## Which of the crystals that contain selenium has the wanted Young's modulus?

We search 14 crystals that contain selenium for a Young's modulus of 57.29 GPa, within 5.00 GPa, using PET-OMat-S calculations in UPET 0.3.1, one candidate after another. Before starting, look at the volume per atom of the candidates, which earlier calculations provide:

| candidate | structure | volume per atom (Å³) |
|---|---|---|
| In2SeN | R-3m | 18.7 |
| MnTeSe | P2_1/c | 19.0 |
| Sc4MnZnSe8 | F-43m | 24.5 |
| MgHgTeSe | P3m1 | 31.9 |
| GeSe2 | I-42d | 30.0 |
| ZnCrSe2 | P3m1 | 24.1 |
| BaTiH2Se2 | Pmm2 | 17.4 |
| Zn5Se2S3 | I-4m2 | 21.5 |
| Mg4TeSe3 | P-43m | 28.7 |
| TaNbSe8 | P422 | 22.9 |
| Ba3Te2Se | P-6m2 | 42.1 |
| CsRbLu2Se4 | C2/m | 30.9 |
| Ru4Te5Se3 | R3 | 20.8 |
| CuHgSeS | P3m1 | 23.6 |

To pick the next candidate, we use a trend seen in earlier results for crystals that contain selenium: a larger volume per atom mostly comes with a lower Young's modulus.

1. As a first candidate, TaNbSe8 gives 82.13 GPa.
2. The result is too high, so the search moves to a larger volume per atom. For Sc4MnZnSe8, with 24.5 Å³, the value is 60.74 GPa.

This crystal matches the target of 57.29 GPa within the tolerance, so it is the one we were looking for.